Using PBEsol in CP2K, we search for the pressure at which the lattice parameter a of LaFeO3 (R-3c) equals 5.49 Å to within 0.01 Å. In answering this, we are restricted to the settings at which a run can be made, namely 0, 4, 8 and 12 GPa.

At 12 GPa, the first calculation gives a value of 5.35 Å.

To correct a value that is too low, we use the fact that pressure usually shortens the lattice parameters. It points to 8 GPa as the next setting, for which we find 5.38 Å.

Since the last step helped but did not reach the target, we go further, to 4 GPa, where the calculation gives 5.42 Å.

If we draw a straight line through the last two results, it meets the target at roughly −3.0 GPa. We therefore run at 0 GPa, the closest setting available, and obtain 5.49 Å.

This meets the target of 5.49 Å within the tolerance, which brings the search to an end.